This search looks for the biaxial strain in the (0001) plane at which AlGaIn2O6 (R3) reaches a minimum direct gap of 3.44 eV, within 0.02 eV. I ran the calculations with HSE06@PBE in GPAW. Structural relaxation was done separately, with PBE, before these runs. The available settings are limited to 0, +0.8, +1.6 and +2.4 %, and I have no runs at any other value.

Starting point: +2.4 %, result 3.23 eV. Because the first result was too low at the extreme setting, only one side of the range is left to search. I took +1.6 % next and obtained 3.35 eV. From a straight line through the last two runs I expected the target near +1.00 %. The run at +0.8 %, the nearest setting, gave 3.45 eV. The result lies within the tolerance of the target, so no further runs are needed.

I summarize the runs in the table that follows, keeping the order in which they were run.

```
strain (%)	minimum direct gap (eV)
2.4	3.23
1.6	3.35
0.8	3.45
```